# Locating a specified Young's modulus among crystals of space group R3m that contain germanium

One candidate at a time, PBE calculations in GPAW give the Young's modulus of 10 crystals of space group R3m that contain germanium, until one reaches 125 GPa within 3 GPa.

Earlier calculations provide the formation energy for the candidates as follows.

```
candidate,formation energy (eV/atom)
Ge4Te3S,-0.11
Li2AlGaGe2,-0.28
GeSnTeSe,-0.25
TiGe2SnO6,-1.75
Ge4TeSe3,-0.18
Si3Ge,0.02
Si6GeSn,0.08
GeSnS2,-0.31
GeTe,-0.10
Si3Ge7,0.02
```

The choice of candidate follows a trend from earlier results for crystals of space group R3m that contain germanium: where the formation energy is higher, the Young's modulus is mostly higher as well.

The first run, for TiGe2SnO6, yields a Young's modulus of 102 GPa.

The result lies below the target. Next is GeSnS2, whose formation energy of -0.31 eV/atom is higher, and the calculation gives 53 GPa.

The rule of thumb fails for GeSnS2, whose result is further from the target. Other factors besides formation energy play a part, and the search continues. Since the value is below the target, a crystal with a higher formation energy is chosen next. This is Si6GeSn, at 0.08 eV/atom, and it gives 126 GPa.

This crystal meets the target of 125 GPa, found after three runs.